## Search over biaxial strain in the (001) plane for a target volume per atom in NaSb (P4/mmm)

We looked for the biaxial strain in the (001) plane at which NaSb (P4/mmm) has a volume per atom of 26.018 Å³, to within 0.050 Å³, using PET-OMat-S in UPET. Runs were only possible at -1, 0, +1 and +2 %.

A first run was made at 0 % and gave 26.329 Å³. Because stretching a crystal usually gives it more volume and the last result was too high, the next setting followed directly: -1 %. Its run gave 25.989 Å³. It lay within the tolerance, and the search stopped there.